The search seeks, among 11 crystals that contain fluorine, one with a band gap of 7.636 eV to within 0.300 eV, calculating each candidate in turn with PBE+D3(BJ) in VASP. Before these calculations, the structures were relaxed with PBE. For each candidate the mean atomic mass is known beforehand:

| candidate | structure | mean atomic mass (u) |
|---|---|---|
| KF | rock salt | 29 |
| SrCa2F6 | Immm | 31 |
| CsAgF3 | I4/mcm | 60 |
| CaF2 | Pnma | 26 |
| SrClF | P4/nmm | 47 |
| BaCaF4 | R-3m | 42 |
| InF3 | R-3c | 43 |
| BaClF | P4/nmm | 64 |
| AgSnF6 | P-1 | 43 |
| CaF2 | Pmc2_1 | 26 |
| Cs2GaTlCl3F3 | R3m | 70 |

Candidates are selected according to a trend among crystals that contain fluorine: earlier results show that a higher mean atomic mass mostly goes with a smaller band gap. The first candidate, KF, gives a band gap of 5.967 eV. To raise the result, CaF2 (Pnma), with a lower mean atomic mass of 26 u, is calculated next: 7.445 eV. This meets the target of 7.636 eV within the tolerance, so the crystal is the one looked for.